The aim is to identify, among 9 crystals of space group R3, a crystal with a lattice parameter a of 6.460 Å within 0.050 Å, calculating the lattice parameter a of one candidate after another with PW91 in GPAW 26.7.0. The candidates are listed below together with their known mean atomic mass.

| candidate | mean atomic mass (u) |
|---|---|
| ScGaIn2O6 | 44.0 |
| ScIn3O6 | 48.5 |
| Co3IrSi3Ge | 65.7 |
| VCr3Si4 | 39.9 |
| Li2ZrWO6 | 38.5 |
| Li2TaNbO6 | 38.4 |
| ScAl2InO6 | 31.0 |
| KNaTa2O6 | 52.0 |
| ScGa3O6 | 35.0 |

For crystals of space group R3, earlier calculations indicate that where the mean atomic mass is higher, the lattice parameter a is mostly larger as well. This trend steers the search. First to be calculated is ScIn3O6, which comes out at 5.502 Å. The value is too low, which points to a higher mean atomic mass. The next choice, Co3IrSi3Ge at 65.7 u, yields 6.461 Å. The result lies within the allowed deviation from the target, and this crystal ends the search.